## Selection from crystals that contain gold on the basis of maximum zone-centre phonon frequency without LO shift

A crystal with a maximum zone-centre phonon frequency without LO shift of 128.13 cm⁻¹, within 20.00 cm⁻¹, was searched for among 10 crystals that contain gold. To this end, the maximum zone-centre phonon frequency without LO shift was computed with SevenNet 0.13.0, using SevenNet-l3i5, for one candidate at a time.

Earlier calculations provide the volume per atom for every candidate. These values are given below.

| candidate | structure | volume per atom (Å³) |
|---|---|---|
| InAuSe2 | R-3m | 22.883 |
| YAuSO | P3m1 | 23.521 |
| InCuAu2 | P3m1 | 18.054 |
| Al2CuAuO4 | P-6m2 | 10.880 |
| InNiAu | P3m1 | 17.213 |
| InAuTeSe | P3m1 | 31.795 |
| AuHgSn8 | C222 | 27.566 |
| Rb3K3Au2O2 | P-4m2 | 32.760 |
| Li2Al3AuO6 | C2/m | 10.541 |
| TaAuPb2O6 | Fm-3m | 14.384 |

The choice of the next candidate was based on earlier results for crystals that contain gold, according to which a larger volume per atom is mostly accompanied by a lower maximum zone-centre phonon frequency without LO shift.

A value of 190.65 cm⁻¹ was obtained for the first candidate, InCuAu2.

This result is too high, so a crystal with a larger volume per atom was chosen next: InAuSe2, whose volume per atom is 22.883 Å³. It gave 124.69 cm⁻¹.

This crystal is therefore the one that was sought, and the search was ended.